### Exercise: tuning the ionisation energy of CaPb3I8 (single layer) through the biaxial strain in its plane

Our target is an ionisation energy of 6.512 eV for CaPb3I8 (single layer), with a tolerance of 0.005 eV. The quantity to vary is the biaxial strain in its plane. Calculations are done with PBE+D3(BJ) in VASP. The crystal structures were relaxed beforehand with PBE. Only the settings 0, +0.75, +1.5 and +3 % are available for the calculations.

At 0 %, the calculation gives 6.482 eV. A first result below the target at the outermost setting leaves only one direction open. The search therefore turns to +1.5 % and finds 6.540 eV.

The linear estimate is +0.78 %. Of the available settings, +0.75 % is nearest. It yields 6.510 eV. That is close enough to 6.512 eV. No further run is needed.